My aim in this section is to find the strain along [0001] under uniaxial stress at which ZnCd4TeSe4 (R3m) attains a volume per atom of 30.01 Å³, to within 0.02 Å³. The calculations were done with PBE, using VASP 6.6.1. The available data are limited to the settings -2, -1, 0, +1 and +2 %.

A first calculation at -1 % yields 29.65 Å³. It is known that stretching a crystal usually gives it more volume. With the current value too low, this points me towards +1 %, where the result is 29.89 Å³. A linear estimate from the last two results places the target near +2.0 %. I therefore ran at +2 %, the closest setting available, which gives 30.01 Å³. This lies within the tolerance of the target, so I end the search here, after three runs.

The table below lists all the runs described above, in the order in which I made them.

```
strain (%),volume per atom (Å³)
-1,29.65
1,29.89
2,30.01
```